# Finding the strain along [100] under uniaxial stress that gives Cu2SiS3 (Cmc2_1) a target mean nearest-neighbour distance

Using the unnamed code at the r2SCAN+rVV10 level, we searched for the strain along [100] under uniaxial stress giving Cu2SiS3 (Cmc2_1) a mean nearest-neighbour distance of 2.1695 Å, within 0.0004 Å. We can carry out calculations at -2, -1, 0, +1 and +2 %, and at no other settings.

A first calculation at +1 % yields 2.1687 Å. At this stage the value is too low. Given that stretching a crystal usually moves its atoms apart, the next setting is +2 %, at 2.1709 Å. 2.1695 Å falls between the results for +1 % and +2 %, two adjacent settings, but neither result is within the tolerance, so no setting qualifies. The best is +1 %, with 2.1687 Å. A straight line between them meets the target at roughly +1.4 %.